## Finding the pressure that gives PdPbS2 (Imma) the wanted volume per atom

Which pressure gives PdPbS2 (Imma) a volume per atom of 20.68 Å³, within 0.10 Å³? Calculations with r2SCAN in VASP will tell us. The runs available to us cover 0, 2, 4 and 8 GPa, and nothing in between.

Our first run is at 0 GPa, and it returns 22.39 Å³. So far the result is too high. We know that pressure lowers the volume per atom. That points us to 4 GPa, which comes out at 20.62 Å³. That is within the tolerance, so we stop.